**Finding a wanted shear modulus among crystals of space group P-4m2**

This section looks for a shear modulus of 93.3 GPa among 9 crystals of space group P-4m2, with a tolerance of 3.0 GPa. Calculations use PBEsol in VASP and are done one by one. Earlier calculations provide the mean nearest-neighbour distance for all candidates. They are listed here.

| candidate | mean nearest-neighbour distance (Å) |
|---|---|
| Y2AlInN4 | 2.115 |
| CdSnP2 | 2.534 |
| AlGa2InAs4 | 2.482 |
| MgCdTe2 | 2.793 |
| SiGe3 | 2.417 |
| Ga3InN4 | 1.979 |
| Ba2CdSe2F2 | 2.639 |
| GePbC2 | 2.074 |
| TiSi3C4 | 1.907 |

Earlier data on crystals of space group P-4m2 show a trend. A larger mean nearest-neighbour distance mostly comes with a lower shear modulus. SiGe3 is calculated first. The shear modulus is 53.4 GPa. Too low. Next is Ga3InN4, whose mean nearest-neighbour distance is smaller at 1.979 Å. The result is 87.5 GPa. To bring the value up, a crystal with a smaller mean nearest-neighbour distance is chosen. This is TiSi3C4 (1.907 Å), which gives 94.7 GPa. This is the crystal sought. The search ends after three runs.